The exercise asked which of 12 crystals that contain sulfur had a maximum zone-centre phonon frequency without LO shift of 297 cm⁻¹, within 9 cm⁻¹. The maximum zone-centre phonon frequency without LO shift was calculated with SevenNet-0 in SevenNet, one candidate at a time. Each candidate's bulk modulus had been calculated earlier. The values were as follows.

```json
[
  {"candidate": "Sn4Te2SeS (C2/m)", "bulk modulus (GPa)": 39},
  {"candidate": "Hg5Se2S3 (Cm)", "bulk modulus (GPa)": 45},
  {"candidate": "BaSnSO2 (P4/mmm)", "bulk modulus (GPa)": 101},
  {"candidate": "Cd6Te3SeS2 (P31m)", "bulk modulus (GPa)": 38},
  {"candidate": "Zn2Cd2SeS3 (R3m)", "bulk modulus (GPa)": 57},
  {"candidate": "Y4NbBi2SbS14 (C2/m)", "bulk modulus (GPa)": 64},
  {"candidate": "InCuSeS (Cc)", "bulk modulus (GPa)": 52},
  {"candidate": "GeSnSeS3 (Ima2)", "bulk modulus (GPa)": 34},
  {"candidate": "AlAuS2 (P6_3/mmc)", "bulk modulus (GPa)": 60},
  {"candidate": "Mg4Te2SeS (Pm)", "bulk modulus (GPa)": 40},
  {"candidate": "Hg3Se2S (I-4m2)", "bulk modulus (GPa)": 44},
  {"candidate": "Zn3BeS4 (P3m1)", "bulk modulus (GPa)": 72}
]
```

Earlier data on crystals that contain sulfur showed a higher bulk modulus mostly paired with a higher maximum zone-centre phonon frequency without LO shift. The next candidate was chosen with this in mind.

The first candidate was Hg5Se2S3, whose maximum zone-centre phonon frequency without LO shift came out as 256 cm⁻¹.

Since the value was below the target, the search moved to a higher bulk modulus with InCuSeS, at 52 GPa, which gave 264 cm⁻¹.

The last value fell short of the target, so Zn2Cd2SeS3, with its higher bulk modulus of 57 GPa, was calculated next, giving 291 cm⁻¹.

The value was close enough to 297 cm⁻¹, and the search stopped with this crystal.